We search 13 crystals that contain gallium for one with a band gap of 2.331 eV, within 0.090 eV, and calculate each candidate in turn with PBE in SIESTA. The crystal structures used here are relaxed beforehand with PBEsol.

The known mean atomic mass of every candidate appears in the following table.

```
candidate,mean atomic mass (u)
AlGa7Sb2N6 (Pm),52.66
SrZrGa2O6 (R32),41.43
Al3Ga3Cu2 (P-4m2),52.15
YAl2Ga4InN8 (Pm),40.54
Al2Ga2SbAs3 (C2),67.49
GaInP2 (Cm),61.62
La4GaAgO8 (C2/m),61.52
Lu4AlGaIn4N10 (Pm),69.80
GaInO3 (P6_3/mmc),46.51
GaSb3P4 (Cm),69.86
LiGaS2 (Pca2_1),35.20
AlGaAsN (P3m1),46.41
AlGa3O6 (Pm),33.21
```

We choose candidates using a trend from earlier results for crystals that contain gallium: where the mean atomic mass is higher, the band gap is mostly smaller.

For GaInP2, the first candidate, we get 1.165 eV. Since the value is too low, we try GaInO3, which has a lower mean atomic mass (46.51 u). It gives 1.555 eV. The result is too low. Next comes LiGaS2, whose mean atomic mass is lower at 35.20 u, and it yields 2.298 eV. This is the crystal we look for, and no further candidates are needed.